This search looks among 8 crystals with the rock-salt structure that contain fluorine for a band gap of 6.1 eV, within 0.2 eV, calculating one candidate at a time with LDA (VWN) in FLEUR. PBEsol was used beforehand to relax the crystal structures. Each candidate's mean atomic mass is known beforehand and shown in the table below.

```
candidate  mean atomic mass (u)
RbF                          52
NaF                          21
CsF                          76
LiF                          13
AuF                         108
AgF                          63
CuF                          41
KF                           29
```

In earlier results for crystals with the rock-salt structure that contain fluorine, crystals with a higher mean atomic mass mostly show a smaller band gap, and the candidates are chosen accordingly.

1. The first candidate is RbF, with a band gap of 5.4 eV.
2. Since the result is too low, CuF is chosen for its lower mean atomic mass (41 u). It gives 0.0 eV.
3. Contrary to the rule of thumb, the value for CuF is further from the target, so more than mean atomic mass matters. The search proceeds. LiF follows, as its mean atomic mass of 13 u is lower and the last result was too low. The result is 9.0 eV.
4. Using a straight line through the last two results, the target mean atomic mass is about 22 u. Among the remaining candidates NaF is closest, at 21 u, and yields 6.0 eV.

Here the result falls within the tolerance, identifying this crystal as the one looked for.